The target is a change in volume per atom of -1.83 %, with a tolerance of 0.20 %. There are 11 point defects in crystals that contain tin to choose from. Each change in volume per atom comes from an r2SCAN+D3(BJ) calculation in VASP. For reference, the table gives the distance to the site's neighbours of all candidates. The numbers are from earlier calculations.

```json
[
  {"candidate": "PtSnSe2S2", "crystal structure": "P3m1", "defect": "Nb-doped, cell of 24 atoms", "mean distance to neighbours (Å)": 2.55},
  {"candidate": "SiSn7", "crystal structure": "P-43m", "defect": "Sb-doped, cell of 32 atoms", "mean distance to neighbours (Å)": 2.90},
  {"candidate": "SnO", "crystal structure": "P4/nmm", "defect": "12.5% In", "mean distance to neighbours (Å)": 2.31},
  {"candidate": "MoSnS4", "crystal structure": "P-6m2", "defect": "Ta-doped, cell of 24 atoms", "mean distance to neighbours (Å)": 2.44},
  {"candidate": "Sn2SeS3", "crystal structure": "P3m1", "defect": "I-doped, cell of 24 atoms", "mean distance to neighbours (Å)": 3.01},
  {"candidate": "Sn4TeSe4S3", "crystal structure": "P3m1", "defect": "16.7% As", "mean distance to neighbours (Å)": 2.78},
  {"candidate": "BaSnF4", "crystal structure": "P4/nmm", "defect": "Pb-doped, cell of 24 atoms", "mean distance to neighbours (Å)": 2.32},
  {"candidate": "HfSnSe4", "crystal structure": "P-3m1", "defect": "16.7% Nb", "mean distance to neighbours (Å)": 2.61},
  {"candidate": "PtSn2S6", "crystal structure": "C2/m", "defect": "P-doped, cell of 27 atoms", "mean distance to neighbours (Å)": 2.49},
  {"candidate": "SnS2", "crystal structure": "R-3m", "defect": "Ir-doped, cell of 36 atoms", "mean distance to neighbours (Å)": 2.39},
  {"candidate": "TaSn2Se4S2", "crystal structure": "P3m1", "defect": "Cl-doped, cell of 36 atoms", "mean distance to neighbours (Å)": 2.80}
]
```

The choice of candidate relies on earlier results for point defects in crystals that contain tin. In those results, the change in volume per atom is mostly larger where the distance to the site's neighbours is larger.

The first crystal tried is I-doped Sn2SeS3, with a change in volume per atom of 4.54 %. This lies above the target. Next is SnO with 12.5% In, whose distance to the site's neighbours is smaller, at 2.31 Å. Its result is -2.96 %. By a straight line through the last two results, the target lies near a distance to the site's neighbours of 2.42 Å. The next candidate is Ta-doped MoSnS4, with 2.44 Å. It gives -1.01 %. A straight line through the last two results puts the target at a distance to the site's neighbours of about 2.39 Å. Of the crystals left, Ir-doped SnS2 comes nearest, with 2.39 Å. It gives -1.85 %. This crystal meets the target. No further candidates were checked.